The band gap of crystals of space group Cm and the search for a given value

Among 14 crystals of space group Cm, I looked for one with a band gap of 2.4 eV, within 0.1 eV, calculating the band gap with PBE0@PBE in GPAW 26.7.0 for one candidate at a time. The calculations used crystal structures that had previously been relaxed with PBEsol.

Below is the mean atomic mass of every candidate, which did not need to be calculated:

```
candidate      mean atomic mass (u)
Mg2Zn6TeSeS6                  52.49
MgZn2CdTe4                    97.23
AlGa2As3                      65.20
SnPI                          92.19
Cd3Te2Se                     111.90
Al4GaInSb2As4                 69.64
SnPBr                         76.53
AlGa2P3                       43.23
GaAlN2                        31.18
ZrSiC2                        35.83
AlGa2N3                       34.74
Al7InN8                       25.98
HfW2SnN4O4                    65.41
HfSiC2                        57.65
```

Among crystals of space group Cm, a higher mean atomic mass has mostly gone together with a smaller band gap in earlier results, and this guided the search.

The first calculation, for Al7InN8, gave 4.6 eV.

As the value was too high, I moved to Al4GaInSb2As4, whose mean atomic mass of 69.64 u is higher. It gave 2.1 eV.

The last two results, taken on a straight line, point to a mean atomic mass of about 64.40 u. With 65.20 u, AlGa2As3 comes nearest of the remaining candidates, and its result was 2.0 eV.

Against the rule of thumb, AlGa2As3 took the value away from the target, which shows that the mean atomic mass is not all that counts. The search continued from there. To bring the value up, the next crystal needed a lower mean atomic mass. I took HfSiC2, with 57.65 u, and the result was 2.2 eV.

Joining the last two results by a straight line suggests a mean atomic mass of about 50.10 u. I took Mg2Zn6TeSeS6 (52.49 u), the nearest of those left, and obtained 2.3 eV.

This crystal is therefore the one sought, found after five runs.